## Searching crystals that contain silicon for a target density

The question is which of the 12 crystals that contain silicon reaches a density of 4.817 g/cm³ within 0.200 g/cm³. Each candidate gets its own calculation with PET-OMat-S in UPET 0.3.1.

For all candidates the mean atomic mass is known in advance.

\begin{tabular}{lr}
\hline
candidate & mean atomic mass (u) \\
\hline
Ni3Ru2Si10 (Immm) & 44 \\
InSiCN (P3m1) & 42 \\
Ni3PtSiGe3 (Pm) & 77 \\
Co3Ni2Si10 (C2/m) & 38 \\
CoPt2Si6 (I4/mmm) & 69 \\
Li4Ga4SiGe3 (P-43m) & 46 \\
Si7Ge (R3) & 34 \\
VSi2 (P6\_422) & 36 \\
SiGeC (Imma) & 38 \\
Al4SiGeS10 (Pmn2\_1) & 33 \\
Pd3Ru2Si10 (I4/mmm) & 53 \\
CoRu2Si6 (Immm) & 48 \\
\hline
\end{tabular}

In crystals that contain silicon, mean atomic mass and density mostly rise together, according to earlier results. So a higher mean atomic mass points to a higher density. This guides the choice.

The first calculation, for InSiCN, gives 5.447 g/cm³. The result lies above the target. Next is Co3Ni2Si10, with a lower mean atomic mass of 38 u. It gives 4.938 g/cm³. This crystal matches the target. The search ends after two runs.